We wish to determine the pressure that brings the maximum zone-centre phonon frequency without LO shift of Al3AsP2 (P3m1) to 451.88 cm⁻¹, to within 2.00 cm⁻¹. The calculations are made in VASP with PBEsol. Only the settings 0, 1, 2 and 4 GPa are available for the calculations.

At 0 GPa, the calculated value is 433.74 cm⁻¹. With the first run at an end of the range and its result too low, the remaining candidates lie on one side. 1 GPa is run next and gives 439.84 cm⁻¹. The change went the right way but fell short. A further step, to 2 GPa, yields 445.81 cm⁻¹. The last step went in the right direction but not far enough, so we go further, to 4 GPa. This gives 457.22 cm⁻¹. The search ends without a setting that meets the tolerance. The target of 451.88 cm⁻¹ lies between the results for 2 GPa and 4 GPa, which are neighbouring settings, but neither result is close enough. The closer of the two is 4 GPa, with 457.22 cm⁻¹. A straight line between the two results reaches the target at about 3.1 GPa.